The question here is which biaxial strain in the (11-20) plane gives GaAlN2 (P3m1) a phonon-limited electron mobility at 300 K of 1131.81 cm²/(V s), within 9.00 cm²/(V s). We calculate the phonon-limited electron mobility at 300 K with PBEsol, using Quantum ESPRESSO 7.5. The mobility also draws on other calculations: HSE06 bands from VASP, and GGA electron–phonon couplings from Quantum ESPRESSO. For this question, the available settings are -1, 0, +1 and +2 %, and we cannot compute any values in between.

We start at -1 % and obtain 998.29 cm²/(V s). I start at one end of the range, and the result falls short. This leaves settings on one side only. With +1 %, the value becomes 1130.64 cm²/(V s). This lies within the tolerance of the target, so the search ends after two runs.